**Finding the share of As replaced by P that gives GaInAs2 (R3m) a set band gap**

Task: find the share of As replaced by P at which the band gap of GaInAs2 (R3m) reaches 0.51 eV within 0.03 eV, using HSE06 calculations in VASP. The geometries come from an earlier relaxation with PBEsol. The available settings are 0, 16.7, 66.7, 83.3 and 100 %, and no others.

The run at 16.7 % comes out at 0.59 eV. The value exceeds the target. A second run at 66.7 %, to find the direction, gives 1.23 eV. Wrong direction, so the next run goes to the other side, at 0 %: 0.51 eV. This is within the tolerance of the target, so the search ends.